### Setting the uniaxial stress of MgZnHgTe3 (Imm2) by adjustment of strain along [010] under uniaxial stress

This memo describes a search for the strain along [010] under uniaxial stress at which MgZnHgTe3 (Imm2) has a uniaxial stress of -0.484 GPa, with a tolerance of 0.090 GPa. The calculations use PBEsol in VASP. Only the following settings can be evaluated: -2, -1, +1 and +2 %.

At +2 %, the initial run gives 0.865 GPa.

At this stage the result is too high. It is known that more stretching needs more tensile stress. The search therefore moves to -1 %, where the value is -0.453 GPa.

This is within the tolerance of the target, and the search ends.